I looked for a crystal among 14 crystals of space group Cm with a minimum direct gap of 4.1 eV, within 0.1 eV, calculating the minimum direct gap for one candidate at a time with PBEsol in VASP.

Earlier calculations provide the mean nearest-neighbour distance for each candidate, as listed in the following table.

```
candidate    mean nearest-neighbour distance (Å)
Y2SiGeO7                                    1.78
Sc2AlGaS6                                   2.39
Sc2GeSnO7                                   1.88
YSc3B2N6                                    1.69
Al2GaB3N6                                   1.67
BePb4SeS4                                   2.50
Mg3SeS2                                     2.46
Y3Sc3AlN7                                   2.20
Mg2CdGeO4                                   2.05
Al4SbP3                                     2.40
Al5In2Sb5P2                                 2.55
AlGa4BP6                                    2.22
Zn2SnO3                                     1.96
Na2MgSnSe3S                                 2.55
```

Earlier results for crystals of space group Cm show that those with a larger mean nearest-neighbour distance mostly have a smaller minimum direct gap. I used this to guide the choice of the next candidate. The first candidate is Sc2AlGaS6, whose minimum direct gap comes out as 0.8 eV. The value is below the target. Moving to a smaller mean nearest-neighbour distance, I calculated Al2GaB3N6, whose mean nearest-neighbour distance is 1.67 Å, and found 4.1 eV. With this result, the crystal meets the target value 4.1 eV, and no further candidates were needed.